Which of 11 crystals of space group I4/mcm has a mean nearest-neighbour distance of 2.80 Å within 0.04 Å? Mean nearest-neighbour distance is calculated one candidate at a time with PET-MAD-S 1.6 in UPET 0.3.1.

Mean atomic mass, already known, for each candidate:

```
candidate,mean atomic mass (u)
InTlSe2,119.29
Zr2Ir,124.89
Al2Pt,83.01
CsPbI3,144.16
Li2Au,70.28
InTlTe2,143.60
AlTlF4,51.23
GaTlSe2,108.01
SrTaNO2,62.91
AlTlSe2,97.33
NaAuF4,49.33
```

Previous results for crystals of space group I4/mcm mostly pair a higher mean atomic mass with a larger mean nearest-neighbour distance, and candidates are chosen accordingly. For SrTaNO2, the first candidate, mean nearest-neighbour distance is 2.15 Å. Since the target is undershot, the next candidate is InTlSe2, whose mean atomic mass is higher at 119.29 u, and it returns 2.83 Å. Match found after two runs: this crystal meets 2.80 Å within tolerance.